Crystals of three elements screened by shear modulus

This search goes through 10 crystals of three elements to find a shear modulus of 70.9 GPa, within 2.0 GPa. One candidate is calculated at a time, using SevenNet-l3i5 in SevenNet. The table below gives the volume per atom of every candidate, taken from earlier calculations.

| candidate | volume per atom (Å³) |
|---|---|
| KTlCl2 (P-3m1) | 34.03 |
| Al3SbAs2 (I-4m2) | 25.99 |
| MgBe3O4 (P3m1) | 8.22 |
| NiPtGe (P6_3/mmc) | 13.61 |
| Fe2CoNi (Pmma) | 11.41 |
| GaCuO2 (R3m) | 12.39 |
| Al4InP5 (R3m) | 21.79 |
| Sc3In5N8 (P222) | 15.46 |
| MnCoB2 (Amm2) | 7.87 |
| Ta2Al3Ir (P6_3/mmc) | 15.57 |

Among crystals of three elements, a larger volume per atom mostly goes with a lower shear modulus, according to earlier results. The search uses this as a guide. The first candidate is MnCoB2. Its shear modulus comes out as 109.7 GPa. Since the value is too high, Ta2Al3Ir is chosen next for its larger volume per atom, 15.57 Å³. It gives 58.1 GPa. A straight line through the last two results puts the target at a volume per atom of about 13.66 Å³. Of the remaining candidates, NiPtGe comes nearest, with 13.61 Å³, and gives 32.9 GPa. This is against the rule of thumb: NiPtGe lies further from the target. Other factors besides the volume per atom matter. The search continues. Since the value is too low, MgBe3O4 is chosen next for its smaller volume per atom, 8.22 Å³. It gives 71.1 GPa. This crystal is the one that was looked for, and the search ends after four runs.